Calculations with PBE in VASP 6.6.1 were used to find which of 12 films with (11-20) faces that contain phosphorus has a work function of 4.5 eV, within 0.1 eV. We calculated one candidate at a time.

The following table reports, for each candidate, the mean nearest-neighbour distance obtained in earlier calculations.

| candidate | crystal structure | film | mean nearest-neighbour distance (Å) |
|---|---|---|---|
| CuSi2P3(11-20) | P3m1 | 7.5 Å | 2.2345 |
| B3SbP2(11-20) | P3m1 | 10.2 Å | 1.9887 |
| InSb2P3(11-20) | P-6m2 | 7.0 Å | 2.5190 |
| SrIn2P2(11-20) | P6_3/mmc | 6.2 Å | 2.6293 |
| Co2PBr(11-20) | P-6m2 | 6.5 Å | 2.2169 |
| B2PN(11-20) | R3m | 4.4 Å | 1.6165 |
| TaNbAsP(11-20) | P3m1 | 10.1 Å | 2.5212 |
| AlB2SbP2(11-20) | P3m1 | 5.4 Å | 2.0311 |
| Al4P2SeS2(11-20) | – | 8 Å, Se at the surface | 2.3543 |
| In2SbP(11-20) | R-3m | 8.0 Å | 2.7537 |
| InBP2(11-20) | P3m1 | 5.5 Å | 2.0956 |
| GaAuAsP(11-20) | R3m | 3.9 Å | 2.3537 |

Among films with (11-20) faces that contain phosphorus, a larger mean nearest-neighbour distance mostly goes with a smaller work function, according to earlier results. We use this to guide the search.

SrIn2P2(11-20) was calculated first and gave a work function of 4.0 eV.

With the result below the target, we turned to GaAuAsP(11-20), whose mean nearest-neighbour distance of 2.3537 Å is smaller. It yielded 5.1 eV.

A straight line through the last two results puts the target at a mean nearest-neighbour distance of about 2.5040 Å. Of the remaining candidates, InSb2P3(11-20) comes nearest, at 2.5190 Å, and it gave 4.5 eV.

It is therefore the crystal that was looked for. The search required three runs.